**Locating a crystal with a set ionisation energy among films with (010) faces**

This report covers a search among 10 films with (010) faces for an ionisation energy of 4.37 eV within 0.10 eV. Each candidate is calculated separately with PBEsol in GPAW.

Table of mean nearest-neighbour distances for all candidates, taken from earlier calculations:

| candidate | crystal structure | film | mean nearest-neighbour distance (Å) |
|---|---|---|---|
| Zn3HgS4(010) | Cm | 9.6 Å | 2.31 |
| ZnCdSe2(010) | Cm | 6.2 Å | 2.45 |
| PbCO3(010) | Pnma | 10.3 Å | 1.53 |
| SnSiO4(010) | Cmmm | 16.1 Å | 1.85 |
| ScOF(010) | P2_1/c | 7.7 Å | 1.99 |
| Ge3Sn2Te3Se2(010) | Cm | 6.3 Å | 2.65 |
| LiC(010) | Immm | 16.9 Å | 1.72 |
| Ge2Sb2Te5(010) | Cm | 6.0 Å | 2.75 |
| ZnCdHgTe3(010) | Imm2 | 6.7 Å | 2.69 |
| Pb2O3(010) | Cmcm | 5.5 Å | 2.20 |

In earlier results for films with (010) faces, mean nearest-neighbour distances and ionisation energies mostly moved in opposite directions: a larger mean nearest-neighbour distance, a lower ionisation energy. This trend guides the selection here.

1. The first candidate is ZnCdHgTe3(010). Its ionisation energy comes out as 5.06 eV.
2. Above target. The next candidate, Ge2Sb2Te5(010), has a larger mean nearest-neighbour distance of 2.75 Å and returns 4.38 eV.

This crystal meets the target, and no further candidates need to be checked.